Biaxial strain in the (010) plane needed for a chosen maximum atomic spin moment in CoIr (Pm)

We look for the biaxial strain in the (010) plane at which CoIr (Pm) has a maximum atomic spin moment of 1.59 μB, within 0.01 μB. The runs use PBE in GPAW. The search is limited to -3, -2, -1 and 0 %. Runs at other settings are not possible.

First run: 0 %, giving 1.71 μB. After a first run at the end of the range that came out too high, only one direction is left. -2 % gives 1.63 μB.

A linear estimate from the last two runs points to about -3.0 %. We run the nearest setting, -3 %, and get 1.59 μB. The result meets the tolerance. We stop here.